Task: find the number of layers at which SnO2 (P6_3mc) has a minimum direct gap of 3.29 eV ± 0.09 eV, using LDA in CP2K. The available settings are 1, 2, 3 and 5 layers, and no others.

The first run, at 5 layers, gives 1.49 eV. With the starting setting at one end of the range giving too low a value, all remaining candidates lie on one side. Running 2 layers gives 2.39 eV.

The change helped but was not enough. At 1 layer, further along, the result is 3.25 eV. The result is close enough to 3.29 eV, and the search ends here.